## On the biaxial strain in the (0001) plane needed for a given in-plane stress in Cr2SbTe (P-6m2)

The question here is the biaxial strain in the (0001) plane at which Cr2SbTe (P-6m2) attains an in-plane stress of 1.718 GPa, within 0.300 GPa, and it is answered by calculations with r2SCAN+rVV10 in VASP. Runs could be performed at -2.4, -1.2, +1.2 and +2.4 % and at no other settings.

The first run, at +2.4 %, gives 2.976 GPa. Here the value was too high, and more stretching needs more tensile stress. The next setting chosen on that basis was −1.2 %, giving −1.518 GPa. The last two runs, joined by a straight line, point to about +1.4 %. The closest available setting, +1.2 %, gives 1.516 GPa. Since this is within the tolerance of the target value, the search was complete after three runs.